Using revPBE in SIESTA, we calculate the band gap of 11 crystals of space group R3m that contain nitrogen one at a time until we find one at 1.086 eV, within 0.040 eV. Before these calculations, the structures had already been relaxed with PBEsol. The candidates and their known mean atomic mass are listed in the table.

| candidate | mean atomic mass (u) |
|---|---|
| Sc2In2BN5 | 40.0 |
| Ti3NbCN3 | 36.3 |
| ZrHfCN | 73.9 |
| Ge2SiN4 | 32.8 |
| Sc2AlIn2N5 | 41.7 |
| Sc2GaIn2N5 | 45.9 |
| Ge2SnN4 | 45.7 |
| HfGe2N4 | 54.3 |
| HfNbCN | 74.4 |
| HfMoCN | 75.1 |
| HfTiCN | 63.1 |

We let earlier results guide the search. For crystals of space group R3m that contain nitrogen, those with a higher mean atomic mass have mostly shown a smaller band gap.

1. For the first candidate, ZrHfCN, the result is 0.000 eV.
2. This falls short of the target. A candidate with a lower mean atomic mass is needed, and Sc2GaIn2N5, with a mean atomic mass of 45.9 u, gives 1.062 eV.

This is within the tolerance, so this crystal is the one sought.